## Strain along [001] under uniaxial stress needed for a chosen minimum direct gap in AlGaO3 (Cm)

We looked for the strain along [001] under uniaxial stress at which the minimum direct gap of AlGaO3 (Cm) comes to 5.806 eV, allowing a tolerance of 0.004 eV. Each run used GLLB-SC in GPAW 26.7.0. The geometries used here come from an earlier relaxation with PBEsol, not with the method that produced the tabulated values. Bear in mind that we can only look at -1.5, 0, +1.5 and +3 %, since those are the settings for which runs can be done here.

The search begins at 0 %, which gives 5.883 eV. Too high so far, and one point is not enough to choose a direction. The second run, at -1.5 %, gives 5.895 eV. That moved away from the target. Going the other way, to +1.5 %, gives 5.854 eV. That moved toward the target without reaching it. Going further, to +3 %, gives 5.808 eV. That is close enough to the target of 5.806 eV, and the search ends.